## Share of Te replaced by S as a handle on the density of ZnCd2Te3 (C2)

Using Stillinger-Weber in LAMMPS, we vary the share of Te replaced by S for ZnCd2Te3 (C2) until its density comes to 5.4 g/cm³, within 0.1 g/cm³. Only the settings 0, 16.7, 50, 83.3 and 100 % are available for runs.

The search begins with a run at 16.7 %, which gives 5.7 g/cm³. This is too high, and one run does not tell us which way to go. A second run at 0 % gives 5.8 g/cm³.

That moved away from the target. We go to the other side instead, to 50 %, and get 5.4 g/cm³. That is within the tolerance, which ends the search after three runs.